**Picking one of the crystals that contain carbon by its effective electron mass**

Out of 12 crystals that contain carbon, which has an effective electron mass of 0.57 mₑ, within 0.03 mₑ? I computed candidates one after another with PBEsol in GPAW. The band gap of every candidate is already known from previous calculations:

| candidate | structure | band gap (eV) |
|---|---|---|
| K4PdPtC4 | P-3m1 | 1.1 |
| CaCN2 | R-3m | 3.5 |
| K2CaC2O6 | R-3m | 4.4 |
| LuScC3N6 | Cm | 1.9 |
| Si3PbC4 | P-43m | 2.0 |
| VTlC2 | R3m | 0.3 |
| GePbC2 | P-4m2 | 0.5 |
| SiCO4 | P2_1 | 6.3 |
| Mg6SiTe2C | Fm-3m | 0.7 |
| Si3CO8 | C2 | 5.8 |
| Cs4AuRhC4 | P-3m1 | 0.9 |
| SiCO4 | P321 | 5.7 |

For crystals that contain carbon, previous calculations show band gap and effective electron mass mostly rising together: a larger band gap, a larger effective electron mass. The choice follows from that.

Cs4AuRhC4 goes first and gives an effective electron mass of 0.44 mₑ. Too low. A larger band gap should help, so the next candidate is Si3PbC4, with a band gap of 2.0 eV. It gives 0.55 mₑ. It matches 0.57 mₑ, which ends the search after two runs.